Choice of a crystal with a prescribed minimum direct gap from crystals that contain sulfur

Which of 12 crystals that contain sulfur comes to a minimum direct gap of 0.6 eV, within 0.1 eV? Calculations with optB88-vdW in VASP, made one candidate at a time, answer this. Before these calculations, I relaxed the crystal structures with PBEsol. The candidates and their known mean atomic masses are as follows.

| candidate | structure | mean atomic mass (u) |
|---|---|---|
| MgPb7S8 | P2/m | 108.20 |
| Hf2SeS3 | Imm2 | 88.69 |
| NbCu3S4 | P-43m | 51.47 |
| Cd2Sn2SeS3 | Cm | 79.67 |
| Cu4SiCS6 | C2 | 40.55 |
| Li4SiCS6 | C2 | 21.68 |
| Al3GaS6 | R-3 | 34.30 |
| LuAgS2 | I4_1/amd | 86.74 |
| Cd3SeS2 | P3m1 | 80.05 |
| Ge5Te2Se2S | Cm | 80.84 |
| LiAgS2 | Pnnm | 44.73 |
| NaNbS2 | P6_3/mmc | 45.00 |

The choice was guided by earlier results for crystals that contain sulfur, in which a higher mean atomic mass mostly came with a smaller minimum direct gap.

1. I began with MgPb7S8, which gave 0.3 eV.
2. With the result too low, a lower mean atomic mass was called for, and Hf2SeS3 (88.69 u) came next, giving 0.3 eV.
3. As the result was below the target, the next candidate needed a lower mean atomic mass. Cd2Sn2SeS3, with 79.67 u, gave 0.6 eV.

Its value matches the target of 0.6 eV within the tolerance, so this is the crystal I was looking for.